Screening crystals that contain carbon by band gap

The target is a band gap of 0.88 eV with a tolerance of 0.20 eV, among 12 crystals that contain carbon. Calculations use r2SCAN+D3(BJ) in VASP, one candidate at a time.

Known values of mean atomic mass for all candidates:

```
candidate             mean atomic mass (u)
SnC (P6_3/mmc)                          65
H8C16S3 (P2_12_12_1)                    11
CdH6C2 (P2_1/c)                         16
H3SeC4 (P2_1/c)                         16
TeH8C13 (P2/c)                          13
H8C13S (P2/c)                            9
SiP2C (Pmn2_1)                          26
YCI (C2/m)                              76
H2C7S6 (P-1)                            19
Au2C2SN2O (Pm)                          62
Li2C2SN2O (Pm)                          14
Ca4CI4 (I4/mmm)                         76
```

Earlier calculations on crystals that contain carbon show mean atomic masses and band gaps mostly moving in opposite directions: a higher mean atomic mass tends to come with a smaller band gap. The search relies on this.

The first candidate is H8C13S, with a band gap of 2.60 eV.

The value is too high. Moving to a higher mean atomic mass, we take Au2C2SN2O, whose mean atomic mass is 62 u, and obtain 1.88 eV.

The result lies above the target. A crystal with a higher mean atomic mass comes next, YCI (76 u), and gives 0.00 eV.

By a linear estimate, the target corresponds to a mean atomic mass of about 69 u. The next candidate is SnC, nearest at 65 u, which gives 0.25 eV.

The search ends without a match. Based on the results so far and the rule guiding the search, the wanted crystal should have a mean atomic mass between 62 u and 65 u, but none of the untried candidates falls in that range. The closest result was that of SnC, at 0.25 eV.